### Finding a crystal with a set substitution energy among platinum-doped crystals that contain nickel

Which of 11 platinum-doped crystals that contain nickel has a substitution energy of -0.76 eV, within 0.06 eV? The substitution energy is calculated with r2SCAN in VASP 6.6.1, one candidate at a time.

For every candidate, the distance to the site's neighbours is already available from previous calculations and is listed below.

| candidate | crystal structure | defect | mean distance to neighbours (Å) |
|---|---|---|---|
| TiNiSi4 | P4/mmm | Pt-doped, cell of 24 atoms | 2.46 |
| Ta2Ni | I4/mcm | Pt-doped, cell of 24 atoms | 2.66 |
| AlNi | CsCl type | Pt-doped, cell of 32 atoms | 2.58 |
| Ni3Si | Cu3Au type | Pt-doped, cell of 32 atoms | 2.53 |
| CoNiPdSi6 | P3m1 | Pt-doped, cell of 36 atoms | 2.47 |
| Ba6Ni5O15 | R32 | Pt-doped, cell of 26 atoms | 2.03 |
| HfNi2Si2 | I4/mmm | Pt-doped, cell of 25 atoms | 2.36 |
| CoNiSi4 | P4/mmm | Pt-doped, cell of 24 atoms | 2.44 |
| NiRuGe2 | Pmn2_1 | Pt-doped, cell of 32 atoms | 2.52 |
| Al6CoNi | P-6m2 | Pt-doped, cell of 32 atoms | 2.66 |
| Al5Ni2 | P6_3/mmc | Pt-doped, cell of 28 atoms | 2.54 |

Earlier results for platinum-doped crystals that contain nickel show that those with a larger distance to the site's neighbours mostly have a lower substitution energy. This guides the choice of candidates. The calculation for Pt-doped HfNi2Si2, the first candidate, yields -0.05 eV. The value exceeds the target, so the next candidate has a larger distance to the site's neighbours. Pt-doped AlNi, at 2.58 Å, gives 0.69 eV. Against the rule of thumb, the value for Pt-doped AlNi is further from the target. The distance to the site's neighbours is clearly not the whole story. Since that is too high, Pt-doped Ta2Ni, with a larger distance to the site's neighbours of 2.66 Å, is next. Result: -0.76 eV. It meets the target -0.76 eV, and the search ends with this crystal.